Goal: a mean nearest-neighbour distance of 2.283 Å (within 0.001 Å) for ScInN2 (P-3m1), to be reached by adjusting the strain along [0001] under uniaxial stress. All runs used PBE in Quantum ESPRESSO. The runs were limited to -2.4, -1.2, 0, +1.2 and +2.4 %. No other settings were possible.

The first run, at 0 %, gave 2.293 Å. So far the result was too high. It is known that stretching a crystal usually moves its atoms apart. On that basis -1.2 % was chosen next. It gave 2.288 Å. A straight line through the last two runs reached the target at about -2.4 %. The nearest available setting was -2.4 %, which gave 2.283 Å. The run at -2.4 % gave 2.283 Å, which met the target of 2.283 Å. This took three runs.